### Target minimum direct gap of NbVO5 (Pmn2_1) and the corresponding strain along [010] under uniaxial stress

A minimum direct gap of 2.222 eV, within 0.007 eV, was sought for NbVO5 (Pmn2_1) by varying the strain along [010] under uniaxial stress. All runs were performed with r2SCAN in VASP. Results can be obtained at -3, -2, -1 and 0 %, and at no other settings.

The first run, at 0 %, gave 2.275 eV. Since the first run, at the outermost setting, gave too high a value, only one direction was left open. Accordingly, -1 % was examined next, and 2.224 eV was obtained. This lies within the tolerance, and the search was ended after two runs.